## Finding a crystal with a target band gap among crystals of three elements

Which of 13 crystals of three elements has a band gap of 2.38 eV, within 0.09 eV? We calculate the band gap of one candidate at a time with PBEsol+D3(BJ) in SIESTA. The structures come from an earlier relaxation with PBE+D3(BJ). The following table gives the known mean atomic mass of each candidate.

| candidate | structure | mean atomic mass (u) |
|---|---|---|
| GaInS2 | P-3m1 | 62 |
| Sn3SeS5 | R3 | 66 |
| GaInSe2 | P-3m1 | 86 |
| Bi3SbTe6 | Pm | 151 |
| AlB3N4 | Pmm2 | 14 |
| Sn4SeS7 | Cm | 65 |
| Al4Se3S3 | P2/m | 44 |
| BiSb5Te9 | Cm | 131 |
| Sb2Te2Se | R-3m | 116 |
| Ga4TeSe3 | P3m1 | 80 |
| InBiTe3 | C2/m | 141 |
| AlB2N3 | P6_3/mmc | 15 |
| SbSeI | Pnma | 109 |

The search draws on a trend in earlier results for crystals of three elements. Those with a higher mean atomic mass mostly show a smaller band gap. GaInSe2 goes first, with a band gap of 0.37 eV. The result falls short. The next candidate, AlB3N4, has a lower mean atomic mass of 14 u and yields 2.32 eV. With that, the search finds its crystal and ends.